Screening crystals of three elements by band gap

Of 13 crystals of three elements, we looked for one with a band gap of 1.4 eV to within 0.2 eV, calculating the band gap with HSE06 in VASP for one candidate at a time. Before these calculations, the crystal structures were relaxed with PBEsol.

The mean atomic mass was already known for each candidate and is listed below.

```
candidate  structure  mean atomic mass (u)
HfSnO4         P-4m2                 60.20
Ca2TeSe       P4/nmm                 71.68
Ru3WGe4           R3                 97.20
NaScO2      I4_1/amd                 24.99
Cd3Hg2Se5      I-4m2                113.33
TiAlRu6         Pmm2                 85.16
NaAgSe        P4/nmm                 69.94
Ti3Si3N8          Pm                 24.28
YInN2             Pm                 57.94
Si2GeC         I-42d                 35.20
KCrF3         I4/mcm                 29.62
ScCuS2          P3m1                 43.16
Nb2Te2O9        Fdd2                 45.00
```

Earlier results for crystals of three elements showed that those with a higher mean atomic mass mostly had a smaller band gap, and this guided the choice.

1. The band gap of HfSnO4, the first candidate, was 3.3 eV.
2. Since the result was too high, we chose Ru3WGe4, with a higher mean atomic mass of 97.20 u. It gave 0.0 eV.
3. A straight line through the last two results put the target at a mean atomic mass of about 81.50 u. Of those left, TiAlRu6 came nearest, at 85.16 u, and gave 0.0 eV.
4. This was too low, so the next candidate had a lower mean atomic mass: NaAgSe, at 69.94 u. It gave 1.0 eV.

The search ended without a match. Going by the results so far and the rule that guided the search, the wanted crystal should have had a mean atomic mass between 60.20 u and 69.94 u, but none of the untried candidates fell in that range. The closest result was that of NaAgSe, at 1.0 eV.